Search for the biaxial strain in the (11-20) plane at which AlN (wurtzite) reaches a set mean nearest-neighbour distance

The question is at which biaxial strain in the (11-20) plane the mean nearest-neighbour distance of AlN (wurtzite) reaches 1.907 Å, within 0.001 Å. I answer it with PBEsol calculations in VASP 6.6.1. My calculations are restricted to the settings 0, +0.8, +1.6 and +2.4 %, so I cannot evaluate any value in between.

I start at 0 %. The result is 1.891 Å. The result so far is too low. Since stretching a crystal usually moves its atoms apart, I move to +0.8 %, which gives 1.896 Å. Drawing a straight line through the last two runs puts the target at roughly +2.56 %. I take +2.4 %, the nearest available, and get 1.906 Å. This is within the tolerance, so I stop here.